Among 8 crystals of space group I-4 that contain phosphorus, we want one with a density of 4.292 g/cm³, give or take 0.060 g/cm³. The calculations use PBEsol in GPAW and treat one candidate per run.

For every candidate, the mean atomic mass is known beforehand and given below.

| candidate | mean atomic mass (u) |
|---|---|
| Al5BiP4 | 46.8 |
| Na2SbPN4 | 31.8 |
| Cd2SiGeP4 | 56.2 |
| Al5SbP4 | 38.1 |
| Be2SiGeP4 | 30.3 |
| Al5AsP4 | 33.4 |
| LiZnPTe4 | 87.7 |
| Si2GeSnP4 | 46.4 |

Earlier results for crystals of space group I-4 that contain phosphorus show that those with a higher mean atomic mass mostly have a higher density. This guides which candidate to try next.

For the first candidate, Na2SbPN4, the calculation gives 4.077 g/cm³.

The target lies above this result, so the search continues with Al5SbP4, which has a higher mean atomic mass of 38.1 u. It yields 2.876 g/cm³.

The result for Al5SbP4 does not follow the rule of thumb and moves away from the target. We keep in mind that the mean atomic mass is not the only factor and go on. Since the value is too low, we pick LiZnPTe4, whose mean atomic mass is higher at 87.7 u. The calculation gives 4.833 g/cm³.

Since the value is too high, we pick Cd2SiGeP4, whose mean atomic mass is lower at 56.2 u. The calculation gives 4.331 g/cm³.

Since this matches 4.292 g/cm³ within the tolerance, the search ends with this crystal.